At what biaxial strain in the (0001) plane does the band gap of In2O3 (R-3c) reach 1.560 eV, within 0.020 eV? Calculations with LAK in VASP are used to answer this. The available settings are limited to 0, +1.2, +2.4 and +3.6 %.

The search begins at 0 %, with a result of 1.880 eV. Settings on only one side remain after the first run, at an extreme setting, returned a value that is too high. Running +2.4 % next gives 1.566 eV. The target value 1.560 eV is reached within the tolerance, which ends the search.